### Finding the biaxial strain in the (001) plane that gives CdCu2GeTe4 (I-4) its wanted band gap

Which biaxial strain in the (001) plane gives CdCu2GeTe4 (I-4) a band gap of 0.357 eV, within 0.006 eV, is the question here, and calculations with HSE06 in VASP settle it. The structures we use had previously been relaxed with a different method, r2SCAN. Runs are available at -4.5, -3, -1.5 and 0 % and at no other settings.

The search starts at 0 %, where the result is 0.470 eV. With the first run at the edge of the range and its value too high, every remaining candidate lies on one side. The search turns to -1.5 % and obtains 0.442 eV. The direction is right, but the step falls short. At -4.5 %, further along, we obtain 0.358 eV. With this result inside the tolerance, the search concludes.